We want the density of LiGaO2 (P4/mmm) to be 4.73 g/cm³, within 0.08 g/cm³. The question is which share of Ga replaced by Al gives this. Calculations with MACE-MPA-0 in MACE answer it. The allowed settings are 0, 33.3, 66.7 and 100 %. We cannot run a calculation at any other setting.

We start at 66.7 %. The result is 4.11 g/cm³. We are too low, but one run cannot show the way. The next run is at 0 %. It gives 5.20 g/cm³. A linear estimate from the last two runs gives about 29 %. The nearest available setting is 33.3 %. There we get 4.67 g/cm³. This value is close enough to the target of 4.73 g/cm³. The search stops here.